Which of 11 crystals that contain zirconium has a mean nearest-neighbour distance of 2.2658 Å, within 0.0200 Å? The mean nearest-neighbour distance is calculated with PET-OMAD-S in UPET, one candidate at a time. The table gives the known mean atomic mass of every candidate.

```json
[
  {"candidate": "ZrNb2Mo3N6", "structure": "P3m1", "mean atomic mass (u)": 54.08},
  {"candidate": "ZrTiVN", "structure": "P-6m2", "mean atomic mass (u)": 51.01},
  {"candidate": "Na2ZrWS4", "structure": "P-6m2", "mean atomic mass (u)": 56.16},
  {"candidate": "ZrTiSi2", "structure": "Pmc2_1", "mean atomic mass (u)": 48.82},
  {"candidate": "Ba2ZrPbO6", "structure": "Fm-3m", "mean atomic mass (u)": 66.91},
  {"candidate": "ZrNb3CN3", "structure": "Amm2", "mean atomic mass (u)": 53.00},
  {"candidate": "Zr2Hf3TiN6", "structure": "C2/m", "mean atomic mass (u)": 70.82},
  {"candidate": "Zr3HfSe8", "structure": "P-43m", "mean atomic mass (u)": 90.33},
  {"candidate": "ZrSi2SnC2", "structure": "P3m1", "mean atomic mass (u)": 48.35},
  {"candidate": "ZrPtSi2", "structure": "Pmc2_1", "mean atomic mass (u)": 85.62},
  {"candidate": "ZrTi4N5", "structure": "I4/m", "mean atomic mass (u)": 35.27}
]
```

In earlier results for crystals that contain zirconium, mean atomic masses and mean nearest-neighbour distances mostly rise together: a higher mean atomic mass, a larger mean nearest-neighbour distance. The selection follows this trend.

First run: ZrSi2SnC2, giving 2.0450 Å.

The result is below the target. We move to a higher mean atomic mass and take Ba2ZrPbO6 (66.91 u), which gives 2.2631 Å.

Ba2ZrPbO6 meets the target with 2.2631 Å, after two runs.